Our question concerns W (bcc): what pressure brings its volume per atom to 15.37 Å³, give or take 0.03 Å³? To find out, we run revTPSS calculations in VASP. The calculations in this exercise can only be run at the following settings: 0, 5, 10 and 15 GPa.

The first calculation, at 5 GPa, yields 15.58 Å³. Our current result is too high, and we know that pressure lowers the volume per atom. This tells us which side of the range to search, and the next run, with 15 GPa, gives 15.16 Å³. The linear estimate based on the last two runs is about 10.0 GPa. Since 10 GPa is the nearest setting we have, we run there and find 15.36 Å³. This meets the target of 15.37 Å³ within the tolerance, and the search is complete.